Which pressure brings the elastic constant C11 of ZnPt (P4/mmm) to 340.0 GPa, give or take 3.0 GPa? The answer comes from PET-OMAD-S calculations in UPET 0.3.1. At present, the runs are limited to 0, 2.5, 5 and 7.5 GPa.

Starting at 0 GPa gives a value of 301.7 GPa.

Starting from an end of the range produced a value that was too low, so all remaining candidates lie on one side. Next in line is 5 GPa, with a result of 338.7 GPa.

Since this lies within the tolerance of the target, no further runs are needed.